### Finding the pressure that gives HfSnSe2S2 (P3m1) a set lattice parameter a

At which pressure does the lattice parameter a of HfSnSe2S2 (P3m1) come to 3.7352 Å, within 0.0030 Å? We find out with optB88-vdW in CP2K 2026.2. We can run the calculation only at 0, 1, 2 and 4 GPa.

Run one uses 0 GPa and yields 3.7674 Å.

Physics points the way here: pressure usually shortens the lattice parameters. With the value too high, we pick 2 GPa. The result is 3.7334 Å.

We are within the tolerance now, and the search stops after two runs.